We search 13 crystals that contain sulfur for one with a bulk modulus of 64.7 GPa to within 3.0 GPa. Candidates are calculated one after another using PET-OMat-S in UPET.

Values of the volume per atom are already available for all candidates from earlier calculations and are summarized in the following table.

```json
[
  {"candidate": "MnS (rock salt)", "volume per atom (Å³)": 15.38},
  {"candidate": "Co2GeSeS2 (P2_1)", "volume per atom (Å³)": 14.66},
  {"candidate": "ZnSiCS (R3m)", "volume per atom (Å³)": 14.24},
  {"candidate": "GaAgHg2SeS3 (Cm)", "volume per atom (Å³)": 25.37},
  {"candidate": "Li8Te3S (Pm-3m)", "volume per atom (Å³)": 20.99},
  {"candidate": "TaSbS8 (P422)", "volume per atom (Å³)": 21.70},
  {"candidate": "Hf2SiGeS2 (P-4m2)", "volume per atom (Å³)": 17.09},
  {"candidate": "Hg5TeSe2S2 (C222)", "volume per atom (Å³)": 30.39},
  {"candidate": "MoTeS (F-43m)", "volume per atom (Å³)": 22.67},
  {"candidate": "TiCdCu2S4 (I-42m)", "volume per atom (Å³)": 20.49},
  {"candidate": "MgHgS2 (P-4m2)", "volume per atom (Å³)": 24.91},
  {"candidate": "MgNi4S6 (R-3)", "volume per atom (Å³)": 14.81},
  {"candidate": "Zr2SiGeS2 (P-4m2)", "volume per atom (Å³)": 17.51}
]
```

The choice of the next candidate follows a tendency seen in earlier results for crystals that contain sulfur, where a larger volume per atom mostly goes with a lower bulk modulus. The first candidate is GaAgHg2SeS3, with a bulk modulus of 50.6 GPa. With the result below the target, we continue with MoTeS, whose volume per atom is smaller at 22.67 Å³. It gives 63.7 GPa. No further crystals need to be examined, since this one meets the target within the tolerance.